Calculations with MACE-MPA-0 in MACE are made one candidate at a time to find which of 9 crystals of space group R-3 has a formation energy of -0.537 eV/atom, within 0.100 eV/atom.

Previously calculated values of mean nearest-neighbour distance are as follows.

```
candidate   mean nearest-neighbour distance (Å)
BaTiB2O6                                  1.583
Li2NbOsS6                                 2.392
LaMo6Se8                                  2.584
V2Te3                                     2.750
Li16Ta2P8O                                2.346
Lu2ScAlO6                                 2.003
CaTiO3                                    1.970
TaNb6N7                                   2.160
LaCd2SbO6                                 2.106
```

As a guide, earlier data on crystals of space group R-3 show that the formation energy is mostly higher for those whose mean nearest-neighbour distance is larger.

The first candidate is TaNb6N7, with a calculated formation energy of -0.952 eV/atom.

Too low. Moving to a larger mean nearest-neighbour distance, the next candidate is Li16Ta2P8O (2.346 Å), with a result of -0.829 eV/atom.

The result is too low. The next candidate, Li2NbOsS6, has a larger mean nearest-neighbour distance (2.392 Å) and gives -0.574 eV/atom.

The target of -0.537 eV/atom is met by Li2NbOsS6, at -0.574 eV/atom. The search took three runs.